## The biaxial strain in the (0001) plane that gives Na3LiICl3 (R3m) a chosen volume per atom

The question here is at which biaxial strain in the (0001) plane the volume per atom of Na3LiICl3 (R3m) reaches 23.29 Å³, within 0.04 Å³. It is answered with SevenNet-l3i5+D3(BJ) calculations in SevenNet. Calculations for this entry are available only at -1, 0, +1 and +2 %.

A first calculation at 0 % returns 22.81 Å³. So far the result is too low. It is known that stretching a crystal usually gives it more volume, so +2 % is the natural next step, and it gives 23.31 Å³. This result lies within the tolerance, and the search ends.